## Searching crystals that contain aluminium for a wanted minimum direct gap

Which of 9 crystals that contain aluminium has a minimum direct gap of 1.27 eV, within 0.10 eV? We calculate the minimum direct gap for one candidate at a time, with PBE in GPAW 26.7.0. The structures themselves were relaxed with PBEsol, not with the method used for the values. Here are the candidates with their known mean atomic mass:

| candidate | mean atomic mass (u) |
|---|---|
| YAl2GaN4 (Cm) | 33.6 |
| LuAl2BO6 (R32) | 33.6 |
| AlGa7N8 (P-4m2) | 39.2 |
| YAlGaN3 (Cm) | 37.9 |
| AlGa5P6 (Cm) | 46.8 |
| AlGa5As4P2 (R3) | 61.4 |
| MgZnAl4O8 (F-43m) | 23.3 |
| Al3AsP2 (Cc) | 36.3 |
| AlSbP2 (Cm) | 52.7 |

For crystals that contain aluminium, earlier results suggest that the minimum direct gap is mostly smaller when the mean atomic mass is higher. We let this guide the search.

The first candidate is LuAl2BO6, with a minimum direct gap of 3.68 eV.

This lies above the target. A crystal with a higher mean atomic mass comes next, namely AlSbP2 (52.7 u), and the result is 0.67 eV.

A straight line through the last two results puts the target at a mean atomic mass of about 48.9 u. Of the crystals left, AlGa5P6 (46.8 u) comes nearest, and it gives 1.84 eV.

After three runs, we stop. The results and the search rule point to a mean atomic mass between 46.8 u and 52.7 u for the wanted crystal. No candidate left untried has a value there. The nearest we found was 1.84 eV, for AlGa5P6.